# Determination of the share of Ge replaced by C at which SiGe (zinc blende) attains a target lattice parameter a

The aim was to find the share of Ge replaced by C at which the lattice parameter a of SiGe (zinc blende) reached 4.6184 Å within 0.0600 Å. This was determined from r2SCAN calculations in VASP. The grid of settings comprised 0, 25, 75 and 100 % only.

Starting at 100 %, we obtained 4.3552 Å. The starting run was made at the end of the available range, and its value was too low. Only settings on one side were left, and 75 % was tried next. It gave 4.6602 Å. The value was within the tolerance, and the search was complete after two runs.